It is to be determined at which biaxial strain in the (001) plane the density of Cd2Rh (P4/mmm) reaches 8.75 g/cm³, within 0.01 g/cm³. This is answered by calculations with PBEsol in Quantum ESPRESSO 7.5. No setting other than -0.8, 0, +0.8 and +1.6 % can be used in a run.

The initial setting is 0 %, for which the calculation gives 8.92 g/cm³. So far the result is too high. It is known that stretching a crystal usually lowers its density. The search is therefore moved to +1.6 %, and 8.75 g/cm³ is obtained. This is within the tolerance around the target of 8.75 g/cm³, and the search is ended after two runs.